Among 13 crystals of space group I4_1md, we look for one whose density equals 5.702 g/cm³, within 0.300 g/cm³, calculating one candidate after another with CHGNet 0.3.0 in the chgnet package. The mean atomic mass of each candidate is already known and appears in the table below.

```
candidate	mean atomic mass (u)
HfSiO4	45.1
NbAs	83.9
VMnN	40.0
NbN	53.5
ZrHfO4	55.6
WAs	129.4
VSnO4	38.9
FeSbO4	40.3
TaP	106.0
WP	107.4
NbP	61.9
TaCrO4	49.5
TaAs	127.9
```

For crystals of space group I4_1md, earlier results indicate that the mean atomic mass and the density mostly rise together. The search therefore picks candidates by their mean atomic mass. A calculation on ZrHfO4 opens the search and returns 7.095 g/cm³. Since the value is too high, the next choice is VSnO4, with a lower mean atomic mass of 38.9 u. The calculation returns 5.611 g/cm³. With this result, the crystal matches the target, and the search finishes.